## Finding the biaxial strain in the (0001) plane that gives Hf5Al2C3 (R-3m) the mean nearest-neighbour distance I want

The question is at which biaxial strain in the (0001) plane the mean nearest-neighbour distance of Hf5Al2C3 (R-3m) reaches 2.4251 Å, within 0.0007 Å, and PBE calculations in VASP are used to find it. The choice is restricted to 0, +0.5, +1 and +1.5 %, since those are the only settings at which runs can be made.

The search begins at 0 %, which gives 2.4109 Å. At this point the result is too low. We know that stretching a crystal usually moves its atoms apart, so the search moves to +1 %, and that run gives 2.4204 Å.

From a straight line through the last two runs, the target should be met at around +1.49 %. The closest setting is +1.5 %, and it gives 2.4253 Å. This is close enough to the target of 2.4251 Å, and the search ends after three runs.